Calculations at the PBE level in Quantum ESPRESSO are used here to find at which pressure the minimum optical phonon frequency of CoSi2 (fluorite) equals 346 cm⁻¹, within 2 cm⁻¹. We can run the calculations at 0, 3, 6 and 12 GPa, and at no other settings.

The search begins at 0 GPa, which gives 324 cm⁻¹.

Too low at the extreme setting means the remaining settings are all on one side. The next run uses 6 GPa and returns 345 cm⁻¹.

The search is complete after two runs, since the value meets the tolerance.